Out of 11 crystals of space group C2/c, we want one whose Young's modulus comes to 177 GPa, with a tolerance of 5 GPa. The Young's modulus is computed with MACE-MPA-0 in MACE, one candidate after another. Earlier calculations give the volume per atom for each of the candidates, as listed below.

| candidate | volume per atom (Å³) |
|---|---|
| TaNbH2O6 | 13.2 |
| Na2Al3AgO6 | 10.3 |
| HfSi2O6 | 13.0 |
| CoNiRuGe6 | 16.1 |
| Fe2Pd | 13.4 |
| NiPd3 | 14.4 |
| PdAs2 | 20.4 |
| In2CuSn2 | 24.1 |
| Zn3Sb2O8 | 15.4 |
| Cs4SnO4 | 27.4 |
| MgTiO3 | 12.9 |

We can use a trend from earlier results here. For crystals of space group C2/c, those with a larger volume per atom mostly have a lower Young's modulus.

The search begins with Cs4SnO4. Its Young's modulus is 21 GPa.

Too low. We pick Na2Al3AgO6, whose volume per atom is smaller at 10.3 Å³, and obtain 178 GPa.

This crystal meets the target of 177 GPa within the tolerance, so we stop after two runs.